From 15 crystals that contain bismuth, a crystal with a formation energy of -1.154 eV/atom, within 0.080 eV/atom, is to be found. Candidates are calculated singly with SevenNet-0 in SevenNet. From previous calculations, the volume per atom is available for each candidate. These values are given below.

\begin{tabular}{lrr}
\hline
candidate & structure & volume per atom (Å³) \\
\hline
Ba2BiSbO6 & R-3 & 16.3 \\
KBi2 & cubic Laves & 37.0 \\
NaBiO3 & R3c & 13.9 \\
TiZnBi2O6 & P4mm & 14.1 \\
KNaBi2O6 & R3 & 16.6 \\
YNiBi & half-Heusler & 22.9 \\
NiBi2 & C2/m & 23.9 \\
KTi2BiO6 & Amm2 & 12.8 \\
Sc2NbPb4BiO12 & Pmm2 & 14.9 \\
Ge3Bi2Te3Se3 & C2/m & 29.7 \\
Sr3Bi4 & Fdd2 & 37.0 \\
TaNbBi2O8 & Pm & 14.8 \\
GaInBi2O6 & P-6m2 & 14.8 \\
La5Bi3 & P6\_3/mcm & 34.6 \\
La2BiN & P4/nmm & 28.1 \\
\hline
\end{tabular}

For crystals that contain bismuth, earlier calculations indicate that the formation energy is mostly higher where the volume per atom is larger. Candidates are selected with this in mind.

The first candidate is Sc2NbPb4BiO12, with a formation energy of -1.943 eV/atom. The result is too low. NiBi2, whose volume per atom is larger at 23.9 Å³, follows and gives -0.075 eV/atom. From a straight line through the two latest results, a volume per atom of about 18.7 Å³ is expected. Of the remaining crystals, KNaBi2O6 (16.6 Å³) is nearest, giving -1.208 eV/atom. The search among the crystals ends here, since this one fulfils the condition.